**Finding the share of Ti replaced by Zr that gives BaTiO3 (cubic perovskite) a chosen mean nearest-neighbour distance**

The share of Ti replaced by Zr is adjusted until the mean nearest-neighbour distance of BaTiO3 (cubic perovskite) lies within 0.0060 Å of 2.1705 Å. Each run uses PBEsol as implemented in the unnamed code. Runs could be carried out at 0, 25, 50, 75 and 100 % and at no other setting.

The first run, at 25 %, gives 2.1518 Å. The first value falls below the target. A second run at 75 % is needed to find the direction, and it gives 2.2128 Å. The last two runs suggest, by a linear estimate, a setting of about 40 %. The closest available one is 50 %. It gives 2.1731 Å. This value is within the tolerance. The search ends after three runs.